Determination of the shear strain between [110] and [001] at which AlP (zinc blende) attains a specified mean nearest-neighbour distance

Calculations with r2SCAN+D3(BJ)-ATM in the unnamed code are used to establish the shear strain between [110] and [001] that gives AlP (zinc blende) a mean nearest-neighbour distance of 2.345 Å, to within 0.001 Å. The available settings are restricted to 0, +1.5, +3 and +4.5 %.

The search is begun at 0 %, where 2.365 Å is found. The first run was made at an extreme of the available settings, and the value obtained was too high. Only the settings on one side therefore remain, and +1.5 % is taken next. It gives 2.358 Å.

A linear estimate from the last two results places the target near +4.3 %. The closest setting available is +4.5 %, which yields 2.345 Å. The tolerance is met, and no further runs are needed. In all, three runs were made.